**Matching a target maximum zone-centre phonon frequency without LO shift within crystals of three elements**

Goal: one of 10 crystals of three elements with a maximum zone-centre phonon frequency without LO shift of 459 cm⁻¹, within 20 cm⁻¹. Candidates are calculated singly with MACE-MPA-0 in MACE 0.3.16. The table gives the volume per atom of each candidate, taken from earlier calculations.

| candidate | volume per atom (Å³) |
|---|---|
| Ti3NbO8 (Pmm2) | 18.089 |
| TiCu2Mo (P4mm) | 13.956 |
| Nb2GaC (P6_3/mmc) | 14.774 |
| W3Mo5N8 (P-6m2) | 9.924 |
| InTlBi2 (P4/mmm) | 31.085 |
| CdSnS3 (R-3) | 22.683 |
| NbMoN2 (P321) | 11.131 |
| Zr3Hf2N5 (I4/mmm) | 12.009 |
| ZrSiGe2 (Pmm2) | 19.782 |
| Ta2CoRu (P4/mmm) | 15.157 |

The choice follows what earlier results show for crystals of three elements, namely that the maximum zone-centre phonon frequency without LO shift tends to fall as the volume per atom rises. First I calculate ZrSiGe2 and get 304 cm⁻¹. Since this falls short, the next candidate should have a smaller volume per atom. I choose Ta2CoRu, at 15.157 Å³, and get 155 cm⁻¹. The result for Ta2CoRu moved away from the target, against the rule of thumb, so the volume per atom is not all that counts. I continue the search. Since the value is below the target, W3Mo5N8 is chosen next for its smaller volume per atom of 9.924 Å³. It yields 617 cm⁻¹. Linear estimate from the last two runs: a volume per atom of about 11.714 Å³. Of those left, Zr3Hf2N5 (12.009 Å³) is nearest and gives 456 cm⁻¹. This crystal meets the target, and I end the search.